Which of 14 crystals of space group P-3m1 that contain oxygen has a mean nearest-neighbour distance of 2.455 Å, within 0.020 Å? The mean nearest-neighbour distance is calculated with MACE-MPA-0 in MACE, one candidate at a time. Each candidate's mean atomic mass is already available. The table shows it:

```
candidate,mean atomic mass (u)
ZnAu2SnO4,80.25
Ca3HfTi2O9,35.90
ZnCu2O3,40.08
La2YAl3O9,39.44
ZnAg2SnO4,57.98
AlGaIn2O4,48.79
ZnCu2SnO4,46.90
Gd2SeO2,85.09
BaSr2Pb3O9,71.88
Na2AlGaO4,25.84
Ti4In2SiO,58.15
GaCu2BiO4,58.72
ZrHf2O6,60.47
WMo2O9,43.31
```

We rely on a trend seen in crystals of space group P-3m1 that contain oxygen. There, the mean nearest-neighbour distance is mostly larger when the mean atomic mass is higher. The trend applies only to crystals of space group P-3m1 that contain oxygen.

We start with La2YAl3O9, which gives 2.043 Å. Below target. We move to a higher mean atomic mass and calculate ZnAu2SnO4, at 80.25 u. This gives 2.078 Å. Too low. Next comes Gd2SeO2, whose mean atomic mass is higher at 85.09 u. Its result is 2.464 Å. Its result meets the target of 2.455 Å. This crystal is the answer.